This section seeks the strain along [0001] under uniaxial stress for which ScGaCu2O4 (P-3m1) attains a uniaxial stress of −3.897 GPa, allowing a deviation of 0.600 GPa. The uniaxial stress is calculated with PBEsol using VASP. Runs were possible at -1.6, -0.8, +0.8 and +1.6 % only, and the discussion below is confined to these settings.

The search begins at +0.8 %, where the result is 2.875 GPa. At −0.8 %, the calculation gives −2.887 GPa. This setting was selected because the preceding value was too high and because more stretching needs more tensile stress.

The last step moved the value in the right direction but not far enough. The next calculation is therefore made further on, at −1.6 %, and gives −5.766 GPa. A linear interpolation between the results for −1.6 % and −0.8 % suggests that the target of −3.897 GPa would be reached at approximately −1.08 %. These two settings are neighbours, however, and neither yields a result within the tolerance, so the search ends without a match. The closer of them is −0.8 %, with −2.887 GPa.